Dependence of the minimum direct gap of Ga2AsP (P-4m2) on the biaxial strain in the (001) plane

The question here is which biaxial strain in the (001) plane gives Ga2AsP (P-4m2) a minimum direct gap of 1.718 eV, within 0.020 eV. It is answered by a series of G0W0@PBE calculations in ABINIT 10.8.3. The atomic positions and cell shapes were optimized in advance with another method, PBEsol. Calculations are available only at the settings -2, -1, 0, +1 and +2 %.

The initial run is made at 0 % and gives 1.662 eV.

Since the result is too low and its dependence on the setting is not yet known, a second calculation is made at +2 %, giving 1.327 eV.

The change went the wrong way. A calculation on the other side, at −1 %, yields 1.727 eV.

This is close enough to the target of 1.718 eV, and the search stops.